**Search over strain along [0001] under uniaxial stress for a target maximum atomic spin moment in HfReMo2S8 (P3m1)**

Calculations with PBE+D3(BJ) in GPAW 26.7.0 serve to locate the strain along [0001] under uniaxial stress at which HfReMo2S8 (P3m1) reaches a maximum atomic spin moment of 0.38 μB, within 0.01 μB. Runs are possible at -4.5, -3, -1.5 and 0 % only, so the answer has to be one of these settings.

A first run is made at -4.5 % and gives 0.31 μB.

With the first setting already at the limit of the range and its result too low, every remaining candidate lies on one side. Next in line is -1.5 %, with a result of 0.38 μB. With this value inside the tolerance, the search stops after two runs.